Out of 13 crystals of two elements, which one has a mean nearest-neighbour distance of 2.391 Å, within 0.030 Å? We calculate mean nearest-neighbour distance one candidate at a time with PBE in VASP 6.6.1.

What we do know up front is the mean atomic mass of every candidate:

```
candidate           mean atomic mass (u)
AlB2 (P6/mmm)                       16.2
GaP (rock salt)                     50.3
Al2Pd3 (I4/mmm)                     74.6
NiAu (R-3m)                        127.8
CrSe (zinc blende)                  65.5
Fe3Si (Pm-3n)                       48.9
ErZn5 (P6/mmm)                      82.4
Cu2Te (Imm2)                        84.9
ZrC (P6_3mc)                        51.6
LuAl3 (Cu3Au type)                  64.0
GeO2 (P6_222)                       34.9
TaGe (zinc blende)                 126.8
TaW3 (Fm-3m)                       183.1
```

So to pick the next candidate, we lean on what earlier results show for crystals of two elements: those with a higher mean atomic mass mostly have a larger mean nearest-neighbour distance.

We start with Fe3Si, and its mean nearest-neighbour distance comes out at 2.319 Å. Too low. Next is LuAl3, whose mean atomic mass is higher at 64.0 u, and it gives 2.964 Å. Fitting a straight line through the last two results, we'd want a mean atomic mass of roughly 50.6 u. GaP comes closest among the rest at 50.3 u. It gives 2.581 Å. So here's where we ended up after three runs. Going by the results and the rule we searched with, the crystal we want should have a mean atomic mass between 48.9 u and 50.3 u. None of the candidates we haven't tried falls in that window, though. The closest we got was Fe3Si, at 2.319 Å.